We are given 8 crystals of space group Fddd and wish to find one whose minimum direct gap lies within 0.09 eV of 2.30 eV. The minimum direct gap is computed for a single candidate at a time, with PBEsol in GPAW 26.7.0. Before these calculations were made, each structure was relaxed using PBE.

Each candidate's mean atomic mass is available in advance, and the values are set out below.

| candidate | mean atomic mass (u) |
|---|---|
| Na2TeO4 | 34 |
| Na2PtO3 | 48 |
| Na2SeO4 | 27 |
| Na2SO4 | 20 |
| Rb2Pd3Te4 | 111 |
| InHO | 44 |
| YHO | 35 |
| InOF | 50 |

In earlier results for crystals of space group Fddd, those with a higher mean atomic mass have mostly had a smaller minimum direct gap, so we choose candidates with this in mind.

1. The search opens with Na2PtO3, which gives 1.49 eV.
2. That is too low, so we turn to a crystal with a lower mean atomic mass: Na2TeO4, whose mean atomic mass is 34 u. It gives 2.34 eV.

So this is the crystal we were seeking, and no further candidates need be examined.